This search looks for the pressure giving AlNi2Ag (F-43m) a lattice parameter a of 5.76 Å, with a tolerance of 0.01 Å. Each run is a PBEsol calculation in GPAW 26.7.0. Runs can only be done at 0, 3, 6 and 12 GPa. Nothing in between is available.

We begin at 3 GPa, which gives 5.85 Å. 6 GPa was chosen next because pressure usually shortens the lattice parameters and the last value was too high. It comes out at 5.82 Å.

The last two runs, joined by a straight line, point to roughly 12.0 GPa. Running at 12 GPa, the nearest available, gives 5.76 Å. This meets the target of 5.76 Å to within the tolerance, and the search ends.